Goal: find the pressure that brings the mean nearest-neighbour distance of NbSe2F (Amm2) to 2.2555 Å, give or take 0.0008 Å. Method: PBE, code: CP2K 2026.2. Runs are possible only at 0, 2, 4, 6 and 8 GPa.

We start at 0 GPa and get 2.2597 Å. The value so far is too high. Since pressure usually brings the atoms closer together, the next setting to try is 4 GPa, which gives 2.2528 Å. From the last two runs, a straight line predicts the target at roughly 2.4 GPa. The nearest setting on offer is 2 GPa. It yields 2.2550 Å. That is close enough to 2.2555 Å to count, so the search ends after three runs.

Below is the full list of runs, in the same order as they were made.

<table>
<tr><th>pressure (GPa)</th><th>mean nearest-neighbour distance (Å)</th></tr>
<tr><td>0</td><td>2.2597</td></tr>
<tr><td>4</td><td>2.2528</td></tr>
<tr><td>2</td><td>2.2550</td></tr>
</table>